For Ta4C5 (I4/m), the biaxial strain in the (001) plane is sought at which the density equals 12.197 g/cm³ to within 0.040 g/cm³. Each run uses SevenNet-l3i5 in SevenNet. The available settings are limited to -2, -1, 0, +1 and +2 %.

At 0 %, the first run yields 11.838 g/cm³. So far the value is too low. The next setting, -1 %, is chosen on the side indicated by the fact that stretching a crystal usually lowers its density, and it gives 12.017 g/cm³.

A straight line through the last two runs reaches the target at about -2.0 %. The nearest available setting is -2 %, which gives 12.198 g/cm³. With this result inside the tolerance, the search is complete after three runs.

The complete sequence of runs described above is given in the following table.

```
strain (%),density (g/cm³)
0,11.838
-1,12.017
-2,12.198
```